Among 15 crystals of two elements, one with a minimum direct gap of 6.26 eV, within 0.20 eV, is sought. Each candidate gets a separate r2SCAN+D4 calculation in VASP. Structures come from a prior relaxation with PBE.

The candidates and their known mean atomic masses:

```
candidate    structure  mean atomic mass (u)
SiO2          P4_12_12                    20
MgO        zinc blende                    20
SiO2            P3_221                    20
LiCl          wurtzite                    21
SiO2            rutile                    20
RbH          rock salt                    43
Cu2O             Pn-3m                    48
MgTe          wurtzite                    76
CdTe            P3_221                   120
CdSe       zinc blende                    96
CdTe       zinc blende                   120
HgTe            P3_221                   164
CO2           P4_12_12                    15
KI           CsCl type                    83
SrH2          fluorite                    30
```

Earlier results for crystals of two elements show that a higher mean atomic mass mostly goes with a smaller minimum direct gap. This guides the choice.

Candidate one is CdTe (zinc blende), at 1.07 eV.

Too low, so the search moves to a lower mean atomic mass and takes SiO2 (P4_12_12) (20 u), which yields 6.13 eV.

The search ends here. This crystal meets the target of 6.26 eV.